## Finding the biaxial strain in the (0001) plane that gives BaAlBO3F2 (P-62c) the wanted minimum direct gap

The aim is to find the biaxial strain in the (0001) plane at which BaAlBO3F2 (P-62c) reaches a minimum direct gap of 6.678 eV, to within 0.006 eV. We use optB88-vdW calculations, run in VASP. For the structures, we relied on a prior relaxation with PBEsol. Calculations are only available at the following settings: -1.5, -1, -0.5 and 0 %.

Our first run is at −1.5 % and gives 6.752 eV.

A first run at the outermost setting gave a value that was too high. The only way to go from there is toward the other end, so we tried −0.5 % next and got 6.675 eV.

That is inside the tolerance for a target of 6.678 eV, so we stop after two runs.